The question here is at which biaxial strain in the (0001) plane the volume per atom of ZnCdO2 (P3m1) reaches 14.11 Å³, within 0.02 Å³. Calculations with PBE+D3(BJ) in Quantum ESPRESSO 7.5 are used to answer it. Only the settings -1.5, -1, -0.5 and 0 % can be used for the calculations.

We start at -0.5 %, which gives 14.14 Å³. So far the result is too high. It is known that stretching a crystal usually gives it more volume, and this points to -1.5 % as the next setting. That run gives 13.98 Å³. The results at -1.5 % and -0.5 % bracket the target. A run at -1 %, between them, gives 14.06 Å³. The target of 14.11 Å³ falls between the results of neighbouring settings -1 % and -0.5 %. Neither of these is within the tolerance, and there is no setting in between, so the search stops here. The closer of the two is -0.5 %, with 14.14 Å³. On a straight line between the two results, 14.11 Å³ would be reached at about -0.69 %.